For Sn4Se5S3 (Cm), I want the biaxial strain in the (010) plane that puts the mean nearest-neighbour distance at 2.6057 Å, within 0.0030 Å. The runs use rev-vdW-DF2 in VASP 6.6.1. The available settings are -4.5, -3, -1.5 and 0 %, and I have no runs between them.

The first run, at 0 %, gives 2.6675 Å.

The value so far is too high. Since stretching a crystal usually moves its atoms apart, I moved to −3 %, which gave 2.6262 Å.

A straight line through the last two runs reaches the target at about −4.5 %. The nearest available setting is −4.5 %, which gives 2.6062 Å.

This result is within the tolerance, which ends the search after three runs.